A crystal of the required density among crystals of space group Fd-3m

We searched among 12 crystals of space group Fd-3m for one with a density of 5.3 g/cm³, within 0.3 g/cm³, calculating the density of one candidate at a time with PBEsol in VASP 6.6.1.

The known mean atomic mass of each candidate is given below.

<table>
<tr><th>candidate</th><th>mean atomic mass (u)</th></tr>
<tr><td>Pr2V2O7</td><td>45.1</td></tr>
<tr><td>GaH3</td><td>18.2</td></tr>
<tr><td>CsGaO2</td><td>58.7</td></tr>
<tr><td>KTe2O6</td><td>43.4</td></tr>
<tr><td>Hg2Re2O7</td><td>80.5</td></tr>
<tr><td>RbOs2Se6</td><td>104.4</td></tr>
<tr><td>GeO2</td><td>34.9</td></tr>
<tr><td>Zr4Ru2N</td><td>83.0</td></tr>
<tr><td>AgSbO3</td><td>55.5</td></tr>
<tr><td>InCd</td><td>113.6</td></tr>
<tr><td>Ni3S4</td><td>43.5</td></tr>
<tr><td>NiPd</td><td>82.6</td></tr>
</table>

Earlier data on crystals of space group Fd-3m showed a higher mean atomic mass mostly paired with a higher density. The next candidate was chosen with this in mind.

The search started with GeO2. Its density was 2.8 g/cm³. Since the value was below the target, the search moved to a higher mean atomic mass with CsGaO2, at 58.7 u, which gave 5.3 g/cm³. With the value inside the tolerance around the target of 5.3 g/cm³, this crystal was the answer, found after two runs.